The aim is the pressure that brings the lattice parameter a of CaCl2 (rutile) to 6.293 Å within 0.020 Å. The calculations use MACE-MPA-0 in MACE. Calculations are available only at 0, 1.5, 3 and 6 GPa.

The first run, at 6 GPa, gives 6.163 Å. The value so far is too low. Since pressure usually shortens the lattice parameters, the next run used 3 GPa, which gave 6.297 Å. The target of 6.293 Å is thus met within the tolerance, and the search stops here.